## Screening films with (11-20) faces for a wanted ionisation energy

Among 14 films with (11-20) faces, we search for one with an ionisation energy of 9.99 eV within 0.20 eV, calculating each candidate separately with r2SCAN+D3(BJ)-ATM in the unnamed plane-wave code.

Earlier calculations provide the band gap of each candidate, as listed below.

| candidate | crystal structure | film | band gap (eV) |
|---|---|---|---|
| GaInF6(11-20) | R-3 | 7.8 Å | 4.31 |
| Ga2SbAs(11-20) | P3m1 | 4.2 Å | 1.75 |
| ZnAlPS(11-20) | R3m | 13.4 Å | 2.17 |
| SrTa2O6(11-20) | P-31m | 5.3 Å | 4.92 |
| SiGe4Sn(11-20) | P3m1 | 4.1 Å, H-capped | 2.17 |
| RbSbF6(11-20) | R-3 | 3.9 Å | 6.67 |
| KSrCO3F(11-20) | P-6m2 | 5.2 Å | 4.25 |
| Si2GeSnC2(11-20) | P3m1 | 3.5 Å | 0.80 |
| LaYO3(11-20) | P-3m1 | 5.6 Å | 2.82 |
| Sc6TeO12(11-20) | R-3 | 9.2 Å | 3.80 |
| MgZnO2(11-20) | R-3m | 4.5 Å | 0.48 |
| Y2O3(11-20) | P-3m1 | 5.5 Å | 2.64 |
| Ca2NCl(11-20) | R-3m | 9.0 Å | 1.42 |
| Ga2SbP(11-20) | R3m | 8.3 Å | 1.15 |

The choice was guided by earlier results for films with (11-20) faces, among which those with a larger band gap mostly also have a higher ionisation energy.

For the first candidate, MgZnO2(11-20), the result is 4.54 eV.

The value lies below the target. The next candidate, SrTa2O6(11-20), has a larger band gap of 4.92 eV and gives 6.94 eV.

Since the value is too low, the next candidate is RbSbF6(11-20), with a larger band gap of 6.67 eV. Its result is 9.99 eV.

This crystal meets the target within the tolerance, which ended the search after three runs.